Screening crystals that contain aluminium by formation energy

The question was which of 13 crystals that contain aluminium has a formation energy of -0.7612 eV/atom, within 0.1000 eV/atom. I calculated the formation energy one candidate at a time with SevenNet-l3i5 in SevenNet 0.13.0. Here are the known values of the mean atomic mass for all the candidates.

| candidate | mean atomic mass (u) |
|---|---|
| Zr2TiAl (R-3m) | 64.32 |
| AlInCuO4 (R3m) | 38.48 |
| AlGaTeO6 (P-42_1m) | 35.59 |
| ScAlMgO4 (R3m) | 22.89 |
| AlGa5SbN5 (Cm) | 47.28 |
| Al4Co15 (P4/mmm) | 52.21 |
| BaAlGaO3F2 (P-62c) | 40.00 |
| LaYAl2O6 (Fm-3m) | 37.78 |
| LaScAlBiO6 (R3) | 51.58 |
| Al3Cu2 (P-3m1) | 41.61 |
| ScAlAs2 (P4/mmm) | 55.45 |
| AlGaInSb3 (P3m1) | 96.13 |
| AlInAs2 (P-4m2) | 72.91 |

Among crystals that contain aluminium, a higher mean atomic mass has mostly gone with a higher formation energy in earlier results. That steered which candidate I picked next.

I started with AlGaTeO6, which gave -1.8003 eV/atom. Too low, so I picked LaScAlBiO6, whose mean atomic mass of 51.58 u is higher. Its result was -2.6228 eV/atom. That moved away from the target. So for LaScAlBiO6 the mean atomic mass alone doesn't decide it. With the result too low, AlInAs2 came next because of its higher mean atomic mass (72.91 u). It gave -0.3611 eV/atom. A linear estimate from the last two results gives a mean atomic mass of about 69.14 u. The nearest candidate still left was Zr2TiAl (64.32 u), which gave -0.1799 eV/atom. For Zr2TiAl the result went the opposite way from what the mean atomic mass suggested, so the mean atomic mass is not the only factor. To bring the value down, I chose ScAlAs2, with a lower mean atomic mass of 55.45 u, and it gave -0.7199 eV/atom. That matches the target of -0.7612 eV/atom, so the search among the crystals ended here after five runs.